### Crystals that contain oxygen screened by maximum zone-centre phonon frequency without LO shift

Aim: to find which of 9 crystals that contain oxygen has a maximum zone-centre phonon frequency without LO shift of 269.43 cm⁻¹, within 10.00 cm⁻¹. The maximum zone-centre phonon frequency without LO shift is calculated with rigid-ion Morse in LAMMPS, one candidate at a time. Values of bulk modulus from earlier calculations are given for all candidates in the table below.

```json
[
  {"candidate": "ZrGeO4 (P-42_1m)", "bulk modulus (GPa)": 266},
  {"candidate": "Sr2ZrSnO6 (Amm2)", "bulk modulus (GPa)": 168},
  {"candidate": "Sr6GeO8 (Fm-3m)", "bulk modulus (GPa)": 77},
  {"candidate": "Ba3Ti2SnO9 (P-3m1)", "bulk modulus (GPa)": 160},
  {"candidate": "Ba2Zr2Ge3O12 (R-3)", "bulk modulus (GPa)": 152},
  {"candidate": "SrSc2TiO6 (R3)", "bulk modulus (GPa)": 158},
  {"candidate": "BaGe2O5 (P-1)", "bulk modulus (GPa)": 100},
  {"candidate": "CaZrO3 (Cm)", "bulk modulus (GPa)": 107},
  {"candidate": "BaO (rock salt)", "bulk modulus (GPa)": 57}
]
```

For crystals that contain oxygen, previous results show that the maximum zone-centre phonon frequency without LO shift is mostly higher where the bulk modulus is higher. The next candidate is chosen with this in mind.

First to be calculated is SrSc2TiO6, with 806.46 cm⁻¹. Above target. Next: Sr6GeO8, lower bulk modulus (77 GPa). Result: 634.92 cm⁻¹. This is too high, so a crystal with a lower bulk modulus is taken next: BaO, with 57 GPa. It gives 272.58 cm⁻¹. The result matches the target of 269.43 cm⁻¹, so this crystal is the one looked for, found after three runs.